# Finding the share of S replaced by Te at which Pb4SeS3 (Pmmm) reaches a set mean nearest-neighbour distance

Question: which share of S replaced by Te gives Pb4SeS3 (Pmmm) a mean nearest-neighbour distance of 3.147 Å, within 0.010 Å? It is answered by runs with PBEsol in VASP. The setting must be one of 0, 33.3, 66.7 and 100 %, as no other runs are possible.

A first calculation at 0 % yields 2.957 Å. Result of the first run: too low, at an extreme setting. That leaves the settings on one side only. Next: 66.7 %, which gives 3.103 Å. Next comes 100 %, the available setting nearest to 87 %, where a straight line through the last two runs reaches the target. It gives 3.149 Å. Here the result meets the target of 3.147 Å within the tolerance, and the search is finished.